We have 12 crystals that contain silicon to choose from. We want one with a minimum direct gap of 4.704 eV, give or take 0.200 eV. Each candidate is calculated in turn with HSE06@PBE in GPAW. Before these calculations, the structures had been relaxed with r2SCAN.

Each candidate comes with a known mean atomic mass, listed here:

```
candidate  structure  mean atomic mass (u)
NaAlSi2O6       C2/c                    20
SiSn           P-6m2                    73
Si11C             C2                    27
Si7Ge          P-4m2                    34
Ge2SiN4           Pm                    33
La3AgSiS7       P6_3                    65
SiGeO4         P-3m1                    27
SiGeO4          Fmmm                    27
Ca2SiO4       I4/mmm                    25
Si7GeC8         P3m1                    23
ZrHf2SiO8         Pm                    50
SiGe2          I-4m2                    58
```

Earlier results for crystals that contain silicon link the two properties the opposite way: a higher mean atomic mass mostly comes with a smaller minimum direct gap. This holds for crystals that contain silicon, and we use it to guide the choice. The first candidate is Ca2SiO4. Its minimum direct gap comes out as 7.183 eV. The result is too high. We move to a higher mean atomic mass and take ZrHf2SiO8 (50 u). It gives 4.678 eV. The search is over after two runs: this crystal is the one we were looking for.